At what pressure does the lattice parameter b of MoSnS4 (Imma) come to 7.467 Å, within 0.010 Å? Calculations with PBEsol in VASP 6.6.1 answer this. The available settings are limited to 0, 0.5, 1 and 1.5 GPa.

Our first try is at 1 GPa, which gives 7.437 Å. Our current value is too low, and pressure usually shortens the lattice parameters. The search therefore moves to 0.5 GPa, which gives 7.491 Å. Neither 0.5 GPa nor 1 GPa, which are neighbours among the settings, gives a result within the tolerance, although the target of 7.467 Å lies between their results. The closest is 0.5 GPa, with 7.491 Å. A straight line between the two points reaches the target at about 0.72 GPa.